Screening crystals of three elements for a specified elastic constant C44

The task is to find, among 14 crystals of three elements, a crystal with an elastic constant C44 of 156.19 GPa within 6.00 GPa. We use PET-OMAD-S in UPET 0.3.1 and treat the candidates one by one. The following table gives, for every candidate, the mean nearest-neighbour distance known from earlier calculations.

| candidate | structure | mean nearest-neighbour distance (Å) |
|---|---|---|
| Re3P2S3 | P-62m | 2.36 |
| Cd2TeSe | I-42d | 2.68 |
| Ti2Al3C4 | P6_3/mmc | 2.04 |
| NbMoB4 | P6/mmm | 1.98 |
| MgSnO3 | R-3 | 2.04 |
| CaGa2Se4 | I-4 | 2.48 |
| Al2CuIr | P4/mmm | 2.57 |
| NbV3C4 | Pm-3m | 2.11 |
| Sn2SbCl | P-6m2 | 3.07 |
| MgHgS2 | P3m1 | 2.48 |
| Ag2W3O9 | P-3m1 | 2.04 |
| TiAlRu2 | Heusler | 2.61 |
| Ca2ZnN2 | I4/mmm | 2.04 |
| Ti5Ru4W | P4/mmm | 2.64 |

The choice of the next candidate follows a trend seen in earlier results for crystals of three elements: a larger mean nearest-neighbour distance mostly comes with a lower elastic constant C44.

For MgHgS2, our first candidate, the calculation yields 12.63 GPa. We are below the target and move to NbMoB4, whose mean nearest-neighbour distance of 1.98 Å is smaller. This gives 191.20 GPa. A straight line through the last two results puts the target at a mean nearest-neighbour distance of about 2.08 Å. Among the remaining candidates, NbV3C4 comes nearest (2.11 Å), and it gives 144.54 GPa. This result is too low, so we turn to a crystal with a smaller mean nearest-neighbour distance: Ti2Al3C4, whose mean nearest-neighbour distance is 2.04 Å. It gives 160.02 GPa. This crystal matches the target 156.19 GPa and ends the search after four runs.